## The search for a given transverse speed of sound among crystals that contain niobium

The aim is to identify which of 10 crystals that contain niobium has a transverse speed of sound of 5.063 km/s, to within 0.080 km/s. The transverse speed of sound is calculated with PBEsol in Quantum ESPRESSO 7.5, one candidate at a time.

Values of the volume per atom, obtained in earlier calculations, are available for all candidates and are given below.

\begin{tabular}{lr}
\hline
candidate & volume per atom (Å³) \\
\hline
NbMo3 (P4/mmm) & 15.75 \\
Li2TaNbO6 (Amm2) & 13.89 \\
NbAlO4 (P2/c) & 10.04 \\
KNbS2 (P6\_3/mmc) & 19.45 \\
HfNbB4 (Pmmm) & 9.40 \\
NbCo3 (Cu3Au type) & 11.53 \\
NbAlCo2 (P4/mmm) & 12.41 \\
TiNbRu2 (Heusler) & 14.80 \\
NbGaPt (half-Heusler) & 17.93 \\
Na2TaNbO6 (P4/mmm) & 12.22 \\
\hline
\end{tabular}

Earlier results for crystals that contain niobium show that those with a larger volume per atom mostly have a lower transverse speed of sound. This tendency guides the choice of candidates here.

1. The first candidate is KNbS2, with a transverse speed of sound of 3.473 km/s.
2. The result is below the target, which points to a crystal with a smaller volume per atom. For Li2TaNbO6, with a volume per atom of 13.89 Å³, the value obtained is 1.830 km/s.
3. Against the expected tendency, Li2TaNbO6 takes the value further from the target. Evidently, the volume per atom does not determine the outcome on its own. To raise the result, a candidate with a smaller volume per atom is selected, namely HfNbB4 (9.40 Å³). It yields 5.083 km/s.

With this result, the crystal sought has been found, the target of 5.063 km/s having been met after three runs.